Screening crystals of space group Pmn2_1 for a prescribed minimum direct gap

Among 8 crystals of space group Pmn2_1, we seek one with a minimum direct gap of 2.458 eV within 0.040 eV. The minimum direct gap is calculated for one candidate at a time with r2SCAN+D3(BJ) in VASP 6.6.1. Previously calculated values of the formation energy are available for all candidates and are reported in the table that follows.

| candidate | formation energy (eV/atom) |
|---|---|
| Sb4Se3S3 | −0.3291 |
| In2TeSe | −0.5469 |
| Bi2Se2ICl | −0.6858 |
| BiSbS2I2 | −0.5906 |
| Bi2S2ICl | −0.7352 |
| Bi2IClO2 | −1.2264 |
| W2SeS3 | −0.8870 |
| Mo2Se3S | −0.8258 |

Earlier results for crystals of space group Pmn2_1 show that those with a higher formation energy mostly have a smaller minimum direct gap. This tendency guides the choice of candidates.

The search starts with Bi2S2ICl, which gives 2.316 eV.

The value lies below the target. The next candidate, Mo2Se3S, has a lower formation energy of −0.8258 eV/atom and gives 1.382 eV.

Contrary to the rule of thumb, Mo2Se3S moved the result away from the target. Evidently the formation energy does not account for everything, and the search goes on. With the result too low, Bi2IClO2 is selected for its lower formation energy (−1.2264 eV/atom). Its calculated value is 2.434 eV.

Its result meets the target of 2.458 eV, so this is the crystal that was looked for.